### The volume per atom of crystals that contain iron: looking for a match

Here, 14 crystals that contain iron are candidates for a volume per atom of 12.9 Å³, with a tolerance of 0.3 Å³. Their volumes per atom are calculated singly with PBE+U, run in VASP, until one fits. The mean atomic mass is already known for each candidate and is listed in the following table.

| candidate | mean atomic mass (u) |
|---|---|
| GdFeB4 (Pbam) | 42.7 |
| Eu2Fe3Os (P6_3/mmc) | 110.3 |
| FeAgPO4 (P2_1/c) | 37.0 |
| Li2NbFe3O8 (Cc) | 28.7 |
| VMn2FeO6 (P-1) | 31.3 |
| Eu2Ga2Fe15C3 (R-3m) | 59.9 |
| Cd2FeAsO6 (Cmc2_1) | 45.2 |
| Mn2FeSbO6 (P2_1/c) | 38.3 |
| K2Fe4O7 (P-31m) | 31.8 |
| Fe6OF11 (Amm2) | 31.1 |
| Eu2Y4FeCu (Pmc2_1) | 97.4 |
| ZnFeAgF6 (P321) | 38.1 |
| Rb2CdFeF6 (P4/mmm) | 45.3 |
| Rb2HfFe3F12 (C2/m) | 41.4 |

Previous results for crystals that contain iron reveal that the mean atomic mass and the volume per atom tend to rise together, those with a higher mean atomic mass mostly having a larger volume per atom. This helps to narrow the search.

1. For ZnFeAgF6, the first crystal examined, the result is 13.6 Å³.
2. Too high, then. Moving to a lower mean atomic mass leads to FeAgPO4 (37.0 u), for which the calculation returns 15.1 Å³.
3. Despite its mean atomic mass, FeAgPO4 leaves the value further from the target than before. The guide is imperfect, and the search goes on from here. Since the value is too high, the next candidate should have a lower mean atomic mass. Fe6OF11, with 31.1 u, gives 12.5 Å³.
4. Linear estimation gives a mean atomic mass of about 32.0 u for the target. Among the candidates left, K2Fe4O7 lies nearest at 31.8 u, and its result is 12.8 Å³.

This is the crystal the search was meant to find, and it took four runs to reach it.